The task is to find, among 9 crystals with the fluorite structure, a crystal whose band gap is 3.91 eV within 0.30 eV. Each candidate is calculated in turn with r2SCAN, using the unnamed plane-wave code. Earlier calculations have provided the shortest interatomic distance for every candidate. These are collected in the following table.

```
candidate	shortest distance (Å)
TaGe2	2.699
ZrS2	2.709
ZrO2	2.204
PbF2	2.564
CeO2	2.355
SrF2	2.507
YbSi2	2.785
CaF2	2.355
TeO2	2.311
```

We are guided by earlier results for crystals with the fluorite structure: within this group, a larger shortest interatomic distance mostly goes with a smaller band gap. Take TeO2 first. Its calculated band gap is 1.00 eV. Too low, so a smaller shortest interatomic distance is wanted. We take ZrO2 (2.204 Å), which yields 3.89 eV. This is the crystal we were looking for, so the search ends here.